Of 13 crystals that contain oxygen, one is sought whose elastic constant C44 is 99.60 GPa, within 3.00 GPa. Runs use MACE-MPA-0 in MACE 0.3.16, one candidate after another.

The formation energy of every candidate is already known from earlier calculations. The values are these.

```
candidate	formation energy (eV/atom)
InAuO2 (R-3m)	-1.1132
Mg4TiSiO8 (F-43m)	-2.9494
GaInCu2O4 (P-3m1)	-1.3297
Zr2GeO6 (P-3m1)	-2.6984
LiInAg6O4 (R-3m)	-0.4092
ZnSn2PbO6 (R3)	-1.5496
ScAu2BiO4 (P-3m1)	-1.5275
Y2O3 (P-3m1)	-3.6448
K2Si2Pb2O7 (P-3)	-2.2734
MgSnO3 (cubic perovskite)	-1.6243
Ba2TaPbO6 (P4/mmm)	-2.5328
ZnCu2SiO4 (P-3m1)	-1.2008
MgZn3O4 (P3m1)	-1.8708
```

Earlier results for crystals that contain oxygen show that those with a higher formation energy mostly have a lower elastic constant C44. This guides the choice here, though the rule is drawn from crystals that contain oxygen only.

LiInAg6O4 is calculated first and gives 3.08 GPa. Too low. The next candidate should have a lower formation energy, so Ba2TaPbO6 (-2.5328 eV/atom) is tried. It gives 40.30 GPa. Below the target, so the search moves to a lower formation energy. Mg4TiSiO8, with -2.9494 eV/atom, gives 98.92 GPa. This is the crystal that was looked for, so the search ends here.